Tuning the band gap of KF (rock salt) by pressure

The task is to find the pressure at which KF (rock salt) has a band gap of 7.52 eV, to within 0.07 eV. The calculations use rSCAN in VASP. Only the settings 0, 5, 10 and 15 GPa are available for runs.

At 10 GPa, the first calculation yields 7.96 eV. The result exceeds the target. A second run at 5 GPa is needed to see the trend, and it yields 7.52 eV. This falls within the tolerance. The search is complete after two runs.